**Tuning the band gap of Zr2HfTiO8 (I-42m) by strain along [100] under uniaxial stress**

Target: a band gap of 3.455 eV (within 0.004 eV) for Zr2HfTiO8 (I-42m). The strain along [100] under uniaxial stress is varied and each setting is calculated with PBE in CP2K. The geometries were relaxed with r2SCAN prior to these calculations. The answer is limited to the computed settings, which are -3, -1.5, 0, +1.5 and +3 %.

Starting at 0 %, the run gives 3.441 eV. Since the result falls short of the target and a single run cannot show the direction, -3 % is tried next. The result is 3.464 eV. A straight line through the last two runs reaches the target at about -1.8 %. The nearest available setting, -1.5 %, gives 3.452 eV. The result lies within the tolerance, and the search stops here.